The aim here is to find the biaxial strain in the (001) plane at which the volume per atom of Si2GeSn3N8 (Pm) reaches 13.75 Å³, within 0.02 Å³. This is done with calculations using PBEsol in VASP 6.6.1. Only a fixed set of settings is available for the runs, namely 0, +1, +2 and +3 %.

A first run is made at +3 %, and it gives 13.89 Å³. Because stretching a crystal usually gives it more volume, and the value at this point is too high, it makes sense to move to +2 %. This run gave 13.75 Å³. This result is close enough to the target of 13.75 Å³, and the search stops after two runs.